Which of 14 films that contain chlorine has a band gap of 3.49 eV, within 0.20 eV? We calculate the band gap for one candidate at a time, with PBEsol in GPAW 26.7.0. We already know the mean nearest-neighbour distance of every candidate from earlier calculations. Here they are.

```
candidate,crystal structure,film,mean nearest-neighbour distance (Å)
Cs2NaInCl6(110),Fm-3m,11.1 Å,2.73
CsCl(110),rock salt,4.9 Å,3.25
Li4PCl(11-20),R-3m,6.3 Å,2.40
KCl(110),CsCl type,13.2 Å,3.21
TlBiCl4(010),Cmmm,15.2 Å,2.76
Cs2TiCl6(111),Fm-3m,11.8 Å,2.61
CsAgCl2(001),Cmcm,8.3 Å,2.74
Li4BrCl3(010),C2/m,5.5 Å,2.48
Na3Ag2Cl5(001),–,"14 Å, Ag at the surface",2.72
PbCl2(110),fluorite,9.8 Å,2.77
RbCl(001),rock salt,16.3 Å,3.25
Cs2Ga2Br3Cl3(110),Fmm2,7.5 Å,2.56
Cs2WCl4F2(110),–,"7 Å, F at the surface",2.42
Rb2WCl6(111),Fm-3m,22.7 Å,2.60
```

Earlier data on films that contain chlorine show a trend. Those with a larger mean nearest-neighbour distance mostly also have a larger band gap. We let this trend guide the search. The search begins with KCl(110), at a band gap of 4.37 eV. The result lies above the target. The next candidate needs a smaller mean nearest-neighbour distance. We take PbCl2(110) (2.77 Å) and get 3.37 eV. This crystal fits the target of 3.49 eV. We end the search here.